Effective electron mass among crystals of four elements

The task is to identify which of 11 crystals of four elements has an effective electron mass within 0.02 mₑ of 0.36 mₑ, calculating the effective electron mass with PBEsol in ABINIT for one candidate at a time. The candidates and their minimum direct gaps, as obtained in earlier calculations, are as follows.

| candidate | structure | minimum direct gap (eV) |
|---|---|---|
| ScZnInO4 | R3m | 1.79 |
| CaSnB2O6 | R-3 | 4.21 |
| ScAl2InN4 | P4mm | 0.74 |
| BaSrZr2O6 | Imm2 | 3.59 |
| Zn2GaIn3O8 | R-3m | 1.46 |
| Zn3Cd3SeS5 | P3m1 | 1.11 |
| Sc2AlIn3N6 | Amm2 | 1.59 |
| Ga2In2AsP3 | Pmm2 | 0.52 |
| GeSnSeS3 | P1 | 1.70 |
| MgZn2TeS2 | P3m1 | 0.43 |
| ScAlInN3 | C2/m | 2.06 |

Earlier results for crystals of four elements show that those with a larger minimum direct gap mostly have a larger effective electron mass. This guides the choice of candidates.

For ScZnInO4, the first candidate, the effective electron mass comes out at 0.26 mₑ.

To bring the value up, BaSrZr2O6 is chosen for its larger minimum direct gap of 3.59 eV. It yields 0.66 mₑ.

Joining the last two results by a straight line gives a minimum direct gap of roughly 2.24 eV. Among those left, ScAlInN3 is nearest at 2.06 eV. It yields 0.60 mₑ.

Based on the results so far and the search rule, the wanted crystal should have a minimum direct gap between 1.79 eV and 2.06 eV. None of the untried candidates lies in this range. The closest result was that of ScZnInO4, at 0.26 mₑ.